Zn3GeO4 (Cm): finding the right pressure for a target mean nearest-neighbour distance

Goal for Zn3GeO4 (Cm): find the pressure at which its mean nearest-neighbour distance reaches 1.943 Å, within 0.001 Å. We calculate this with PET-OMat-S in UPET 0.3.1. The available settings are limited to 0, 2, 4, 6 and 8 GPa, and the answer must be sought among these.

At 0 GPa the first run comes out at 1.949 Å. 2 GPa is the next setting to try, since the current value is too high and pressure usually brings the atoms closer together. It comes out at 1.943 Å. That matches 1.943 Å within the tolerance. Search finished.